# Finding the strain along [010] under uniaxial stress that gives Li7Sn2 (Cmmm) a chosen mean nearest-neighbour distance

For Li7Sn2 (Cmmm), the mean nearest-neighbour distance is to be brought to 2.726 Å within 0.001 Å by choosing the strain along [010] under uniaxial stress. Runs use r2SCAN in VASP 6.6.1. The choice is restricted to 0, +0.5, +1 and +1.5 %.

The search begins at +0.5 %, which gives 2.733 Å. 0 % is tried next because the value so far is too high and stretching a crystal usually moves its atoms apart. The result is 2.725 Å.

This is close enough, and the search ends. By interpolation, the setting for exactly 2.726 Å is about +0.062 %.